# Mean nearest-neighbour distance across crystals that contain titanium: finding a match to the target

The question is which of 12 crystals that contain titanium has a mean nearest-neighbour distance of 2.55 Å, within 0.02 Å. The mean nearest-neighbour distance is calculated for one candidate at a time with PBEsol in GPAW 26.7.0. For all candidates the mean atomic mass is known in advance, as shown in the following table.

| candidate | mean atomic mass (u) |
|---|---|
| TiMo5 (P2/m) | 87.9 |
| Ti2Si (Fd-3m) | 41.3 |
| Ti4Ni4Si3Ge (Pm) | 48.6 |
| Ti2Al4W3 (C222) | 83.9 |
| Ti2RuSeS2 (C2) | 56.6 |
| HfTi2PbO6 (P4/mmm) | 57.7 |
| TiSnSe4 (I-4m2) | 80.4 |
| Sr2TiPbO6 (P4/mmm) | 52.6 |
| NaTi2SbC (P4/mmm) | 50.5 |
| Hf3TiO8 (Amm2) | 59.3 |
| TiFe2 (P6_3/mmc) | 53.2 |
| ZrTi2NbGe4 (Pmmm) | 71.3 |

For crystals that contain titanium, earlier results show that the mean nearest-neighbour distance is mostly larger where the mean atomic mass is higher, so the search follows that trend.

Ti4Ni4Si3Ge was calculated first and gives a mean nearest-neighbour distance of 2.39 Å.

That is too low, so the next candidate should have a mean atomic mass that is higher: Hf3TiO8, with 59.3 u. It gives 2.01 Å.

This is a step away from the target for Hf3TiO8, which the rule of thumb did not predict, so the mean atomic mass is not the whole story. The search continues with the remaining candidates. Being too low, this calls for a candidate with a mean atomic mass that is higher. TiMo5, at 87.9 u, gives 2.68 Å.

A straight line through the last two results puts the target at a mean atomic mass of about 82.4 u. Of the remaining candidates, Ti2Al4W3 comes closest at 83.9 u, and it gives 2.66 Å.

That is too high, so the next candidate should have a mean atomic mass that is lower: TiSnSe4, with 80.4 u. It gives 2.55 Å.

This is the crystal we were looking for, so the search stops here.